Which of 11 crystals of space group Fm-3m that contain fluorine has a minimum direct gap of 8.91 eV, within 0.20 eV? To answer this, candidates are calculated one after another using HSE06@PBE in GPAW 26.7.0. Each structure had already been relaxed with PBE, and these calculations were performed on the resulting geometries. The mean atomic mass is already known for every candidate and is listed below.

\begin{tabular}{lr}
\hline
candidate & mean atomic mass (u) \\
\hline
Rb2SiF6 & 34.8 \\
Cs2NaYF6 & 49.2 \\
Cs2TlBiF6 & 79.3 \\
Cs2NaBiF6 & 61.2 \\
Rb2CaMgF6 & 34.9 \\
RbKCd2F6 & 46.3 \\
K2NaYF6 & 30.4 \\
Cs2RbYF6 & 55.4 \\
CsTlF3 & 78.9 \\
Cs2YAgF6 & 57.7 \\
Cs2PbF6 & 65.2 \\
\hline
\end{tabular}

The choice is guided by earlier results for crystals of space group Fm-3m that contain fluorine, in which a higher mean atomic mass usually accompanies a smaller minimum direct gap. A first calculation, for Cs2PbF6, returns 5.57 eV. Since the result is below the target, Rb2CaMgF6 is chosen next for its lower mean atomic mass of 34.9 u. Its result is 8.92 eV. With this the search is complete after two runs: this is the crystal required.